The target is a c-axis product of resistivity and mean free path of 6.668 ×10⁻¹⁶ Ω m² for CoPt (P4/mmm), within 0.010 ×10⁻¹⁶ Ω m². The corresponding pressure is located by a sequence of PBEsol calculations in VASP. The available runs are restricted to 0, 1.5, 3, 4.5 and 6 GPa, and no intermediate settings can be computed.

Starting at 3 GPa, the calculation returns 6.614 ×10⁻¹⁶ Ω m². This is below the target. To establish which way the value changes, a second run is made at 4.5 GPa, with the result 6.570 ×10⁻¹⁶ Ω m². A straight line through the last two runs reaches the target at about 1.2 GPa. The nearest available setting, 1.5 GPa, gives 6.672 ×10⁻¹⁶ Ω m². The result is within the tolerance, so the search is complete after three runs.